**Matching the transverse strain of B2PN (P3m1) to a target by changing the strain along [1-100] under uniaxial stress**

This section finds the strain along [1-100] under uniaxial stress that gives B2PN (P3m1) a transverse strain of −0.19 %. The tolerance is 0.02 %. BLYP calculations in VASP are used. Calculations can be done at -1, -0.5, +0.5 and +1 % only.

The first run, at +0.5 %, gives −0.09 %. The last result is too high, and a crystal that is stretched in one direction usually shrinks across it. The next setting is +1 %. It yields −0.19 %. The target is met within the tolerance, and the search is complete.